I wanted to find the biaxial strain in the (001) plane at which the volume per atom of AlSb (zinc blende) reaches 30.32 Å³, within 0.03 Å³, using MACE-MPA-0 calculations in MACE 0.3.16. The available settings are limited to -0.8, 0, +0.8 and +1.6 %, and I have no runs at any other value.

I started at 0 % and obtained 29.91 Å³. So far the result is too low. It is known that stretching a crystal usually gives it more volume. On that basis I continued with +0.8 %, which gave 30.13 Å³.

The linear estimate from the two latest runs is +1.49 %. Taking the nearest setting, +1.6 %, I obtained 30.33 Å³. The result lies within the tolerance of the target, so no further runs are needed.